The aim was to find which of 15 crystals that contain tin has a Fermi velocity of 9.89 ×10⁵ m/s to within 0.40 ×10⁵ m/s. Candidates were calculated one after another with VASP at the vdW-DF-cx level. The following table lists the candidates together with their mean nearest-neighbour distance, taken from earlier calculations.

```
candidate	mean nearest-neighbour distance (Å)
InNi2Sn (Heusler)	2.708
ZnSnN2 (P-6m2)	1.991
CuSn (R-3m)	2.741
CdSnS2 (P4/mmm)	2.791
Cu3Sn (I4/mmm)	2.695
SiSn (rock salt)	2.806
Pd2SnBi (P-6m2)	2.765
Cu2AgSn (P-6m2)	2.528
AgAu2Sn (P-6m2)	2.780
SiSn (CsCl type)	3.002
SnSb (zinc blende)	2.944
SiSn (R-3m)	2.551
SnSb (P6/mmm)	3.068
AgPd2Sn (P-6m2)	2.686
Ag2AuSn (P-6m2)	2.890
```

Earlier results for crystals that contain tin show that those with a larger mean nearest-neighbour distance mostly have a higher Fermi velocity. This trend was used to guide the choice of candidates. The calculation for SiSn (CsCl type), chosen as the first candidate, yielded 14.48 ×10⁵ m/s. Since the value exceeded the target, AgPd2Sn, with a smaller mean nearest-neighbour distance of 2.686 Å, was calculated next, yielding 6.65 ×10⁵ m/s. A straight line through the last two results put the target at a mean nearest-neighbour distance of about 2.817 Å. Of the candidates left, SiSn (rock salt) came nearest, at 2.806 Å, and gave 12.70 ×10⁵ m/s. According to a linear estimate, the target corresponded to a mean nearest-neighbour distance of about 2.750 Å. The next candidate was CuSn (2.741 Å), which gave 12.24 ×10⁵ m/s. A crystal with a smaller mean nearest-neighbour distance was required, since the result was too high. For Cu3Sn, with 2.695 Å, the calculation yielded 9.77 ×10⁵ m/s. With this value, the crystal sought was found, and no further candidates were examined.